My question here is simple: what biaxial strain in the (001) plane brings the volume per atom of HfPtSi (Pnma) to 16.095 Å³, give or take 0.040 Å³? To find out, I ran PET-OMAD-S calculations in UPET 0.3.1. The settings available to me were limited to -1, 0, +1 and +2 %.

I began with -1 %, which gives 15.592 Å³. So far the value was too low. It is well established that stretching a crystal usually gives it more volume, so the next setting to try was 0 %, and it gave 15.782 Å³. Fitting a straight line to the last two runs points to about +1.6 %. The nearest setting, +2 %, gives 16.178 Å³. 0 % and +2 % lie on either side of the target, so +1 % is the natural next step. It gives 15.977 Å³. The search finishes without a match. The target of 16.095 Å³ falls between the results for the neighbouring settings +1 % and +2 %, yet both miss it by more than the tolerance. I would pick +2 %, at 16.178 Å³, as the closest, and a straight line between the two results crosses the target at roughly +1.6 %.